At which share of In replaced by Al does the shear modulus of GaIn3N4 (Pm) reach 103 GPa, within 3 GPa? We answer this with calculations using PET-MAD-S 1.6 in UPET. Runs can be done at 0, 33.3, 66.7 and 100 %, and at no other setting.

The first setting tried is 100 %, which gives 122 GPa. The result of the first run, made at the edge of the range of settings, was above the target. This leaves settings on one side only. Of these, 33.3 % is run next, with the result 79 GPa. A linear estimate from the last two runs puts the target near 71 %. We use the closest available setting, 66.7 %. It gives 102 GPa. This is within the tolerance, so the search ends.